The target is a minimum direct gap of 3.222 eV for MgZnSeS (P3m1), with a tolerance of 0.010 eV. Runs with r2SCAN in the unnamed plane-wave code are made at different values of the thickness of a film with (11-20) faces until it is met. The accessible settings are limited to 6, 8.1, 10.1 and 12.1 Å.

The first setting tried is 12.1 Å. It gives 2.999 eV. The first run used an extreme setting, and its value was too low. Only settings on one side therefore remain. The next run uses 8.1 Å. It gives 3.217 eV. With 3.217 eV at 8.1 Å, the target is met. The search ended after two runs.